### Search over biaxial strain in the (001) plane for a wanted density of Mg2ZnO3 (Immm)

At which biaxial strain in the (001) plane does the density of Mg2ZnO3 (Immm) come to 4.49 g/cm³, within 0.01 g/cm³? Calculations with rigid-ion Morse, run in LAMMPS, are used to settle this. No runs can be made between the listed settings, which are 0, +1.5, +3 and +4.5 %.

Starting at 0 %, the workflow obtains 4.79 g/cm³. The latest result is too high. The next setting is taken from the side indicated by the fact that stretching a crystal usually lowers its density, so the search proceeds to +3 %, where the value is 4.59 g/cm³. The linear estimate from the last two runs is about +4.5 %. Taking the nearest available setting, +4.5 %, the calculation gives 4.49 g/cm³. This result lies within the tolerance around the target of 4.49 g/cm³, so the search stops here after three runs.